# Screening of crystals that contain lead for a given minimum direct gap

This search looks for a minimum direct gap of 3.138 eV, within 0.100 eV, among 14 crystals that contain lead. Each candidate is calculated in turn with PBE in Quantum ESPRESSO 7.5. Known values of the formation energy, from earlier calculations, are listed for each candidate in the table.

| candidate | structure | formation energy (eV/atom) |
|---|---|---|
| GePbBr4 | C2/m | -0.727 |
| Pb3SeS2 | P3m1 | -0.403 |
| ZrTiPb2O6 | I4mm | -2.392 |
| BaPbCl2F2 | R-3m | -2.311 |
| MgPb2F6 | I4/mmm | -2.726 |
| MgMoPb2O6 | C2/m | -1.809 |
| PbTiO3 | I4/m | -2.325 |
| HgPbS2 | P-4m2 | -0.225 |
| Zr3Hf2Pb5O15 | R3m | -2.515 |
| CsPbBr3 | I4/mcm | -1.414 |
| CsPbI3 | P4/mbm | -1.163 |
| Na2SnPbI6 | P4/m | -0.868 |
| SnPb2S4 | Ama2 | -0.448 |
| Sn3Pb4Te7 | C2/m | -0.362 |

Earlier results for crystals that contain lead show that a higher formation energy mostly goes with a smaller minimum direct gap. This trend guides the choice of candidates.

1. The search begins with SnPb2S4. Its minimum direct gap is 1.837 eV.
2. The value lies below the target, so we move to a lower formation energy. CsPbBr3 has -1.414 eV/atom and gives 1.948 eV.
3. The result undershoots. A lower formation energy should help, so we take ZrTiPb2O6 (-2.392 eV/atom). It returns 2.851 eV.
4. By a linear estimate, the target corresponds to a formation energy of about -2.703 eV/atom. MgPb2F6, at -2.726 eV/atom, is the nearest remaining choice. It yields 4.798 eV.
5. Fitting a straight line to the last two results gives a formation energy of about -2.441 eV/atom. Of the candidates left, Zr3Hf2Pb5O15 lies closest with -2.515 eV/atom. The calculation returns 3.087 eV.

The target, 3.138 eV, is thus met by this crystal. In total the search took five runs.